Selecting the thickness of a film with (110) faces for a given mean nearest-neighbour distance in Ag (fcc)

For Ag (fcc), the thickness of a film with (110) faces is to be found at which the mean nearest-neighbour distance equals 2.8074 Å within 0.0003 Å. To this end, a series of calculations is performed in Quantum ESPRESSO 7.5 with PBEsol. Runs were possible at 5.7, 7.2, 8.6 and 10 Å only, and the discussion below is confined to these settings.

The first calculation, at 7.2 Å, gives 2.8046 Å.

This value is below the target, and a single run does not reveal in which direction the setting should change. A second calculation is therefore made at 5.7 Å, giving 2.7859 Å.

The previous step took the value further from the target. Reversing direction, a run at 10 Å yields 2.8073 Å.

At 10 Å, the calculation gives 2.8073 Å, which satisfies the target of 2.8074 Å. In total, three runs were required.